Crystals that contain lithium: locating a target band gap

Calculations with PBEsol in CP2K 2026.2, done one candidate at a time, are used to find which of 16 crystals that contain lithium has a band gap of 1.58 eV within 0.10 eV. The geometries used here come from an earlier relaxation with PBE.

The mean atomic mass of each candidate is already known:

\begin{tabular}{lr}
\hline
candidate & mean atomic mass (u) \\
\hline
Li2GeSe2S (Cc) & 46 \\
Li3AuBr4 (I4/mmm) & 67 \\
LiCo6P4 (P-6m2) & 44 \\
LiC (Immm) & 9 \\
Li4GaAu2Pb (R3m) & 87 \\
Li6TeO6 (R-3) & 20 \\
LiNb2HO6 (R3) & 29 \\
LiAg3Cl4 (C2/m) & 59 \\
Li2VSbO6 (P4/m) & 28 \\
NaLiTaNbO6 (R3) & 40 \\
LiV2HO6 (R3) & 21 \\
Li3SnC2 (Imm2) & 27 \\
Sr2LiInSb2 (Pmn2\_1) & 90 \\
LiTiO2 (I4\_1/amd) & 22 \\
LiCuHBr (R3m) & 38 \\
LiInSe2 (I-42d) & 70 \\
\hline
\end{tabular}

For crystals that contain lithium, earlier results show that the band gap is mostly smaller where the mean atomic mass is higher. This rule guides which candidate comes next.

The search opens with Li6TeO6, whose band gap comes out as 2.95 eV.

Since the result exceeds the target, Li2GeSe2S follows, its mean atomic mass being higher at 46 u. The result is 1.58 eV.

This is the crystal the search was looking for, found after two runs.